Finding the biaxial strain in the (001) plane that gives KMgF3 (cubic perovskite) a target minimum optical phonon frequency

We look for the biaxial strain in the (001) plane at which KMgF3 (cubic perovskite) has a minimum optical phonon frequency of 143.61 cm⁻¹, within 0.90 cm⁻¹, using PBEsol calculations in GPAW 26.7.0. Calculations are available only at the following settings: 0, +0.8, +1.6 and +2.4 %.

The search begins at +1.6 %, with a result of 131.95 cm⁻¹.

The value is below the target, but the direction is not yet known, so we try 0 %. This gives 143.19 cm⁻¹.

With this value inside the tolerance, no further runs are needed.